### Screening crystals of three elements for a target effective electron mass

In this protocol the effective electron mass of 12 crystals of three elements is calculated one crystal after the other with WC in GPAW until one of them reaches 0.91 mₑ within 0.03 mₑ. The geometries entering the calculations had been obtained earlier by relaxation with PBE. The table below gives, for each candidate, the band gap obtained in earlier calculations.

| candidate | structure | band gap (eV) |
|---|---|---|
| NbAlC2 | P6_3mc | 0.5 |
| ZnSiCl6 | R-3 | 2.1 |
| LiBiO2 | P6_3/mmc | 0.6 |
| Pb4Te3Se | P3m1 | 0.9 |
| ZrSn3S8 | R-3m | 0.5 |
| NbAlO4 | Cmc2_1 | 3.1 |
| KBiTe2 | R-3m | 1.0 |
| NbBiO4 | Cmmm | 1.4 |
| Sc3InO6 | Cm | 3.2 |
| Cs3GaP2 | C2/c | 1.1 |
| Bi2TeS2 | I4_1md | 1.3 |
| KNbO3 | R3m | 2.4 |

In earlier results for crystals of three elements, those with a larger band gap have mostly shown a larger effective electron mass too, and the selection of candidates relies on this. The calculation for LiBiO2, the first candidate, yields 0.40 mₑ. To raise the value toward the target, a crystal with a larger band gap is chosen next: NbBiO4, at 1.4 eV, which gives 0.55 mₑ. Since the result lies below the target, we turn to a crystal with a larger band gap, namely ZnSiCl6 at 2.1 eV. It gives 0.52 mₑ. With ZnSiCl6 the value moved in the wrong direction, so the band gap alone does not decide the result. Nevertheless, the search is continued. To raise the value toward the target, a crystal with a larger band gap is chosen next: KNbO3, at 2.4 eV, which gives 0.90 mₑ. That agrees with the target of 0.91 mₑ closely enough, so this is the crystal in question, and the search stops.